**Finding the biaxial strain in the (0001) plane that gives GeTe (R3m) a chosen in-plane stress**

At which biaxial strain in the (0001) plane does the in-plane stress of GeTe (R3m) come to 1.00 GPa, within 0.10 GPa? I answered this with calculations using r2SCAN in VASP. Only -1.6, -0.8, +0.8 and +1.6 % can be used as settings.

The first run, at +0.8 %, gives 0.74 GPa. The value so far is too low. Since more stretching needs more tensile stress, I moved to +1.6 %, which gave 1.45 GPa. The search ends without a setting inside the tolerance. Settings +0.8 % and +1.6 % are neighbours and bracket the target of 1.00 GPa, yet both miss it. I report +0.8 % as the closest, giving 0.74 GPa, and a linear interpolation between +0.8 % and +1.6 % places the target at roughly +1.09 %.